**Search over biaxial strain in the (110) plane for a chosen maximum zone-centre phonon frequency without LO shift of SiGe (zinc blende)**

PBE calculations in VASP 6.6.1 are used to find the biaxial strain in the (110) plane at which SiGe (zinc blende) has a maximum zone-centre phonon frequency without LO shift of 408.4 cm⁻¹, to within 1.0 cm⁻¹. Calculations can be done at -1.2, 0, +1.2 and +2.4 % only.

Initial setting 0 % gives 397.6 cm⁻¹. This is too low, but one point gives no direction. Trying +1.2 %, which gives 393.2 cm⁻¹.

Wrong direction. Next run on the other side, at -1.2 %: 408.4 cm⁻¹. This is within the tolerance, so the search ends.